The aim is to locate the strain along [001] under uniaxial stress for which NbSi2BiO8 (I-4m2) has a volume per atom of 12.022 Å³, accurate to 0.005 Å³, and UPET 0.3.1 calculations at the PET-OMat-S level serve this purpose. It should be kept in mind that the available settings are limited to 0, +0.75, +1.5 and +2.25 %.

The first run, at 0 %, gives 11.934 Å³.

The result so far was too low, and since stretching a crystal usually gives it more volume, the next run used +0.75 %, which gave 11.964 Å³.

A linear estimate based on the two latest runs gives roughly +2.20 %, and the calculation at the closest available setting, +2.25 %, returns 12.025 Å³.

As this result falls within the tolerance around the target of 12.022 Å³, the search stopped at this point.